## Looking among cadmium-doped crystals for a set change in volume per atom

One at a time, 11 cadmium-doped crystals are calculated with PBE in VASP 6.6.1 until one has a change in volume per atom of 0.823 %, within 0.200 %. The distance to the site's neighbours of every candidate is already known from earlier calculations. The values are these.

| candidate | crystal structure | defect | mean distance to neighbours (Å) |
|---|---|---|---|
| Al4Sb2AsP | P-42m | Cd-doped, cell of 32 atoms | 2.708 |
| CsAl3 | I-4m2 | Cd-doped, cell of 24 atoms | 2.727 |
| Al2AsP | P-4m2 | Cd-doped, cell of 32 atoms | 2.587 |
| ZnBeO2 | P3m1 | Cd-doped, cell of 36 atoms | 2.129 |
| Al2Ga2GeO8 | C2/m | Cd-doped, cell of 26 atoms | 2.221 |
| AlGaIn2N4 | Pm | Cd-doped, cell of 32 atoms | 2.289 |
| Li2S | antifluorite | Cd-doped, cell of 48 atoms | 2.729 |
| SrTiO3 | cubic perovskite | Cd-doped, cell of 40 atoms | 2.776 |
| Li2ZrTeO6 | R3 | Cd-doped, cell of 40 atoms | 2.173 |
| Sc2GaIn3N6 | P4mm | Cd-doped, cell of 48 atoms | 2.432 |
| InAs | zinc blende | Cd-doped, cell of 32 atoms | 2.666 |

In earlier results for cadmium-doped crystals, the change in volume per atom was mostly smaller where the distance to the site's neighbours was larger. This rule, limited to cadmium-doped crystals, informs the selection.

The first candidate is Cd-doped InAs, with a change in volume per atom of -0.220 %.

Since the value is too low, Cd-doped Sc2GaIn3N6 is chosen for its smaller distance to the site's neighbours of 2.432 Å. Its result is 0.812 %.

The crystal matches the target of 0.823 %, so no further crystals need checking.